The question for this entry: which of 13 crystals that contain aluminium has a formation energy of -1.105 eV/atom, within 0.050 eV/atom? We calculate the formation energy with PET-OMat-S in UPET, one candidate at a time. From earlier calculations we already know the mean nearest-neighbour distance of every candidate. Here they are:

```
candidate   structure  mean nearest-neighbour distance (Å)
Al4CuIr          Cmmm                               2.5412
AlCu2Sn3         Fmm2                               2.7633
Al3CoAg          P3m1                               2.4966
Al2InAs2N        Imm2                               2.2764
Sc3AlN4          Cmmm                               2.1870
AlGa6P4N3         R3m                               2.1221
YAlN2            R-3m                               2.2165
AlPt4            I4/m                               2.7029
Ti2AlRu        P4/mmm                               2.6917
AlCuAg2         I-4m2                               2.7483
Sc3AlN          Pm-3m                               2.3924
ScAl3Ga2N6         Cm                               1.9329
AlW              Cmme                               2.6986
```

To pick candidates we lean on earlier results for crystals that contain aluminium: those with a larger mean nearest-neighbour distance mostly have a higher formation energy. We begin with AlPt4 and obtain -0.471 eV/atom. Too high. The next candidate is Sc3AlN, with a smaller mean nearest-neighbour distance of 2.3924 Å, and it gives -1.106 eV/atom. This is close enough: Sc3AlN gives -1.106 eV/atom.